We are looking for a refractive index of 2.104, within 0.040, among 9 crystals of two elements. The refractive index is calculated for one crystal at a time, with PBE+D3(BJ) in VASP.

From earlier calculations we already know the band gap of every candidate:

```
candidate    structure  band gap (eV)
CsH          CsCl type           2.69
SnF4            I4/mmm           3.10
CsF          CsCl type           6.09
GaN           wurtzite           1.85
MoO3              Ama2           2.18
SiC        zinc blende           1.35
BSb        zinc blende           0.72
BiF5              I4/m           1.92
GaS              P-6m2           1.54
```

To choose the next candidate, we use a trend from earlier results for crystals of two elements: where the band gap is larger, the refractive index is mostly lower. First up is BiF5, with a result of 1.637. Since the result is too low, BSb comes next. Its band gap of 0.72 eV is smaller. The calculation gives 3.345. Using a linear estimate through the last two points, we aim for a band gap of about 1.59 eV. That leads us to GaS, with 1.54 eV, and the result is 2.567. That's above the target. Next is GaN, whose band gap is larger at 1.85 eV, and it gives 2.419. At this point the exercise has a clear outcome. Following the rule, the wanted crystal should have a band gap from 1.85 eV to 1.92 eV, but no untried candidate lies in that interval. Of the crystals we did compute, GaN came nearest, with 2.419. In all, the search took four runs.